# Finding the isotropic strain that gives Ni (fcc) a target pressure

The target here is a pressure of −15.9 GPa for Ni (fcc), accepted within 1.0 GPa. Runs at different values of the isotropic strain are calculated with PBE in the unnamed plane-wave code until one meets it. No run can be made at settings other than -5.54, -4.87, -4.79, +1.14, +3.67 and +4.54 %.

Starting at +4.54 %, the calculation returns −18.9 GPa.

Because compressing the lattice raises the pressure, and the value so far is too low, the workflow moves to +1.14 %. This run gives −6.2 GPa.

A linear estimate from the last two results places the target near +3.737 %. The next run is therefore at +3.67 %, the closest setting available, and it gives −16.3 GPa.

With this result inside the tolerance, the workflow stops, having used three runs in total.